We want the biaxial strain in the (11-20) plane at which Ir3RuO8 (R-3) has a mean nearest-neighbour distance of 2.011 Å, to within 0.001 Å. The runs use PBE in VASP. The available settings are 0, +1, +2 and +3 %. There are no runs at any other setting.

At +3 %, the result is 2.014 Å.

We know that stretching a crystal usually moves its atoms apart. With the current value too high, that points to +1 %, and the run there gives 2.009 Å.

Draw a straight line through the last two points: it hits the target near +1.8 %. We take +2 %, the closest setting, and get 2.011 Å.

This lies within the tolerance of the target, and the search is done.